Among 10 crystals that contain nitrogen, a crystal with a minimum direct gap of 1.617 eV is sought, with a tolerance of 0.060 eV. Each candidate is calculated in turn, using LDA in SIESTA. Structural relaxation preceded these calculations and was done with PBE. The table below gives the known mean atomic mass for every candidate.

\begin{tabular}{lr}
\hline
candidate & mean atomic mass (u) \\
\hline
GaAl3N4 (Cm) & 25.8 \\
Sc3InN4 (P4/mmm) & 38.2 \\
Y2GaBN4 (Cm) & 39.3 \\
Sc4Al2InN7 (R3m) & 31.9 \\
GaInN2 (Cm) & 53.1 \\
Al2GaInN4 (Cm) & 36.8 \\
Sc2AlGaN4 (Cm) & 30.3 \\
AlGaIn2N4 (Pm) & 47.8 \\
GaN (zinc blende) & 41.9 \\
Zr3Hf3N8 (Imm2) & 65.8 \\
\hline
\end{tabular}

Within crystals that contain nitrogen, earlier results show a trend. Those whose mean atomic mass is higher mostly have a minimum direct gap that is smaller. This trend guides which candidate is taken next.

1. The first candidate is GaInN2. Its minimum direct gap comes out as 0.405 eV.
2. Being below the target, this calls for a candidate with a lower mean atomic mass. Sc3InN4, at 38.2 u, gives 0.232 eV.
3. The result for Sc3InN4 runs against the expected trend. Thus the mean atomic mass is not the only factor. Since the result is too low, GaAl3N4 is chosen next for its lower mean atomic mass of 25.8 u. It yields 3.494 eV.
4. A straight line through the last two points indicates a mean atomic mass of about 32.9 u, and Sc4Al2InN7, whose mean atomic mass of 31.9 u is the nearest among the rest, returns 1.570 eV.

The result meets the target of 1.617 eV within the tolerance. This crystal is the one sought, and the search ends after four runs.